At which shear strain between [0001] and [1-100] does the mean nearest-neighbour distance of SiC (P6_3mc) come to 1.8849 Å, within 0.0006 Å? Calculations with non-SCC DFTB in DFTB+ answer the question. Runs exist only at the following settings: 0, +1.5, +3 and +4.5 %.

At 0 %, the first calculation yields 1.8967 Å. A value that is too high at the outermost setting leaves only one direction open. The search therefore tries +1.5 % next and obtains 1.8935 Å.

A straight line through the last two runs reaches the target at about +5.5 %. The nearest available setting is +4.5 %, which gives 1.8850 Å. The target, 1.8849 Å, is reached within the tolerance, and the search stops.